The question is at which pressure the volume per atom of PdS (P4_2/m) reaches 17.203 Å³, within 0.070 Å³. Calculations with PBE in VASP 6.6.1 answer it. Runs can be carried out at 0, 3, 6 and 12 GPa and at no other settings.

A first calculation at 12 GPa yields 16.208 Å³.
The last value was too low. It is known that pressure lowers the volume per atom. We therefore try 6 GPa. With this setting the result is 16.838 Å³.
A straight line through the last two runs reaches the target at about 2.5 GPa. The nearest available setting is 3 GPa. It gives 17.214 Å³.
This is within the tolerance of the target. The search stops here.